Which of 16 crystals that contain aluminium has a density within 0.20 g/cm³ of 3.51 g/cm³? Candidates are calculated one by one with HSE06 in the unnamed code. Known values of mean atomic mass for all candidates are listed here.

```
candidate      structure  mean atomic mass (u)
Al5Cu               C2/m                  33.1
La3LuAl4O12        Im-3m                  44.6
Ti2AlMo           P4/mmm                  54.7
AlFeAu2O4           R-3m                  67.6
TiAl3         Cu3Au type                  32.2
Al2In2P3N           Pmm2                  48.8
AlGaCu2Se2O2          C2                  51.7
AlGa4P4N             R3m                  44.4
Al2Ni5Pt          I4/mmm                  67.8
AlAgSeS       I2_12_12_1                  61.5
AlAg2             I4/mmm                  80.9
Hf2AlSi2            Immm                  88.0
Zr2AlSi2            Immm                  53.1
Al5Ag               C2/m                  40.5
Al4In2Sb4AsP          Cm                  77.5
Ta2Al3Rh        P6_3/mmc                  91.0
```

Earlier results for crystals that contain aluminium show that those with a higher mean atomic mass mostly have a higher density. This guides the choice of the next candidate.

AlFeAu2O4 is calculated first and gives 9.55 g/cm³. Above target. Next is TiAl3, chosen for its lower mean atomic mass (32.2 u), with the result 3.45 g/cm³. This crystal meets the target, which ends the search.